**Dependence of the strain normal to the plane of TiAl2 (Pmmn) on biaxial strain in the (001) plane**

The question is at which biaxial strain in the (001) plane the strain normal to the plane of TiAl2 (Pmmn) reaches -0.728 %, within 0.080 %. Calculations with PBEsol in VASP answer it. Calculations are available only at -1.5, -0.75, +0.75 and +1.5 %, so the answer must be chosen from these settings.

A first calculation at -1.5 % yields 0.919 %.

The value so far is too high. Since a crystal that is stretched in a plane usually gets thinner across it, the next run uses -0.75 %, which gives 0.442 %.

A straight line through the two latest results gives about +1.09 % for the target. The nearest available setting, +0.75 %, yields -0.390 %.

A linear estimate places the target at about +1.36 %. At +1.5 %, the nearest available setting, the result is -0.763 %.

This agrees with the target of -0.728 % within the tolerance, so the search ends after four runs.